## Which of the crystals that contain gallium has the wanted maximum zone-centre phonon frequency without LO shift

The task: among 12 crystals that contain gallium, find a crystal with a maximum zone-centre phonon frequency without LO shift of 364.7 cm⁻¹, within 20.0 cm⁻¹. VASP 6.6.1 with PBEsol calculates one candidate after another.

We know the bulk modulus of each candidate from earlier calculations, and the table shows these values.

```
candidate            bulk modulus (GPa)
VGaFe2 (Heusler)                 248.17
AlGa2AsP2 (I-4m2)                 80.17
GaIn2SbAs2 (Cm)                   53.78
NbGaPb2O6 (P4/mmm)               178.59
Al4GaSb2As3 (I-4m2)               63.58
GaAl3As4 (I-42m)                  71.51
Ga2InN3 (Imm2)                   167.20
AlGaInSb3 (Cm)                    49.25
AlGa2As2P (Cm)                    75.23
Al3Ga3AsP5 (P3m1)                 83.02
GaHO2 (Pmn2_1)                   161.33
Sc2AlGaN4 (R3m)                  225.09
```

Earlier results for crystals that contain gallium guide the search. In these crystals, the maximum zone-centre phonon frequency without LO shift is mostly higher when the bulk modulus is higher.

A first calculation for Al3Ga3AsP5 yields 461.2 cm⁻¹.

The result lies above the target. We therefore turn to Al4GaSb2As3, whose bulk modulus of 63.58 GPa is lower, and obtain 360.4 cm⁻¹.

So the search ends here, with the crystal it looks for.